Among 9 films that contain copper, one with a surface energy of 1.6 J/m² is sought. The tolerance is 0.1 J/m². Candidates are calculated one after another with r2SCAN+D4 in the unnamed plane-wave code. For each candidate, the mean nearest-neighbour distance is already known from previous calculations. The table collects these values.

| candidate | crystal structure | film | mean nearest-neighbour distance (Å) |
|---|---|---|---|
| CaCu2S2(11-20) | P-3m1 | 11.5 Å | 2.387 |
| Cu2SiS3(110) | Cmc2_1 | 5.4 Å | 2.141 |
| Al3Cu2(11-20) | P-3m1 | 6.1 Å | 2.471 |
| Li4CuAgSb2(11-20) | R3m | 4.6 Å | 2.627 |
| SrCu2O3(100) | Pmmn | 8.0 Å | 1.977 |
| LaCuO2(10-10) | R-3m | 6.7 Å | 1.880 |
| Ba2Cu2O3(100) | C2/m | 12.9 Å | 1.978 |
| In2CuAsSe2(100) | I-4m2 | 8.4 Å | 2.499 |
| GaCuO2(10-10) | R-3m | 5.1 Å | 1.805 |

For films that contain copper, earlier results link mean nearest-neighbour distance and surface energy. A higher value of one mostly comes with a lower value of the other. The choice of candidates follows this. Al3Cu2(11-20) is calculated first. It gives 1.3 J/m². The value is below the target. The next candidate should have a smaller mean nearest-neighbour distance. Cu2SiS3(110) has 2.141 Å, and it gives 0.5 J/m². The result for Cu2SiS3(110) departs from the expected trend. The mean nearest-neighbour distance does not account for everything. Further candidates follow. Since the value fell short of the target, GaCuO2(10-10) was chosen for its smaller mean nearest-neighbour distance of 1.805 Å. Its result was 1.7 J/m². The target of 1.6 J/m² is reached within the tolerance. This crystal is the answer, found after three runs.